So here's the problem: for Al4As3P (P-43m), what share of As replaced by Sb gives a formation energy of -0.21 eV/atom, to within 0.02 eV/atom? We'll work it out with PBEsol calculations in VASP. Runs exist for 0, 33.3, 66.7 and 100 %. Those are the only settings we can pick from.

We start at 66.7 % and get -0.26 eV/atom. We're below the target, and from one run we can't see which way to go. The next run, at 0 %, gives -0.47 eV/atom.

That step went the wrong way, so we go to the other side, to 100 %. It gives -0.18 eV/atom. Here we run out of settings. The target, -0.21 eV/atom, falls between the results for 66.7 % and 100 %, which sit next to each other in the list, yet both miss the tolerance. The nearest is 100 % with -0.18 eV/atom, and a linear estimate between them puts the target at roughly 88 %.

Putting it all together, this table shows each run in the sequence we did them.

| share replaced (%) | formation energy (eV/atom) |
|---|---|
| 66.7 | -0.26 |
| 0 | -0.47 |
| 100 | -0.18 |